Calculations with MACE-MPA-0 in MACE were used to locate the biaxial strain in the (0001) plane at which the density of PdGeO2 (R-3m) came to 7.027 g/cm³, within 0.020 g/cm³. Only the settings -2.4, -1.2, 0, +1.2 and +2.4 % were available for the calculations.

We started at +2.4 % and obtained 6.830 g/cm³.

Because stretching a crystal usually lowers its density and the last result was too low, the search proceeded to 0 %. This run gave 7.030 g/cm³.

This met the target of 7.027 g/cm³ within the tolerance, completing the search after two runs.

Interpolated between the runs, the value of 7.027 g/cm³ corresponded to a setting of about +0.04 %.